The degree of spin polarisation near the Fermi level of crystals that contain cadmium and the search for a match

Among 14 crystals that contain cadmium, we seek one whose degree of spin polarisation near the Fermi level is 82 %, within 3 %. Calculations with r2SCAN in VASP 6.6.1 check the candidates one at a time. For each candidate, the table shows its known mean atomic mass.

```
candidate  structure  mean atomic mass (u)
MgCd2CoO4       P3m1                  46.5
MgCdCu2O4         Pm                  41.0
CdCoO2        P4/nmm                  50.8
GdCd       CsCl type                 134.8
SmCd       CsCl type                 131.4
CdFe6Si         R-3m                  59.4
CdCo4O5        I-4m2                  42.8
CdCo2Ge      Heusler                  75.7
CdCo3N         Pm-3m                  60.6
MgCd2NiO4       P3m1                  46.5
ErCd       CsCl type                 139.8
MnCd       CsCl type                  83.7
MnCdTe2        P-3m1                 105.6
VCdO3         I4/mcm                  42.3
```

Earlier results give a useful hint, at least for crystals that contain cadmium. The mean atomic masses and degrees of spin polarisation near the Fermi level mostly move in opposite directions. So a candidate with a higher mean atomic mass likely has a lower degree of spin polarisation near the Fermi level.

For MnCdTe2, the first candidate, the degree of spin polarisation near the Fermi level is 92 %.

To bring the value down, we need a higher mean atomic mass. SmCd has 131.4 u and gives 84 %.

This crystal is the one that was sought, and the search stops.